Finding an effective electron mass match among crystals of space group I4/mmm

Target: effective electron mass of 0.67 mₑ, tolerance 0.02 mₑ, among 15 crystals of space group I4/mmm. Effective electron mass is computed per candidate, using r2SCAN in VASP 6.6.1. For each candidate, minimum direct gap is already known from earlier calculations:

```
candidate,minimum direct gap (eV)
Hf2Pb3O7,2.5
Na2HgO2,2.1
In2Pb3O6,1.6
Cd4CF4,2.1
Sc2SO2,2.8
CsAgO,1.8
BaLi2Ta2O7,3.0
CaLi2Ta2O7,3.1
MgPb2SeS2,1.6
Mg6CdO7,3.7
Zr2Pb3O7,2.5
Sc2GaN3,0.9
Ti2Pb3O7,2.2
K2Na2I2O,2.0
Sc4InN5,0.6
```

Among crystals of space group I4/mmm, earlier results link a larger minimum direct gap to a larger effective electron mass in most cases. The search uses this to pick the next candidate.

First candidate: In2Pb3O6. Effective electron mass: 0.49 mₑ. This lies below the target. A crystal with a larger minimum direct gap is tried next: CsAgO, at 1.8 eV. The result is 0.43 mₑ. CsAgO moves away from the target despite its minimum direct gap. The rule of thumb is only rough. Result too low. Next candidate K2Na2I2O, minimum direct gap 2.0 eV, larger than before. Result 0.34 mₑ. Against expectation, K2Na2I2O lands further from the target. So minimum direct gap is not the only factor. Result too low. Next candidate Ti2Pb3O7, minimum direct gap 2.2 eV, larger than before. Result 0.72 mₑ. Result too high. Next candidate Na2HgO2, minimum direct gap 2.1 eV, smaller than before. Result 0.66 mₑ. This crystal is the one the search was looking for.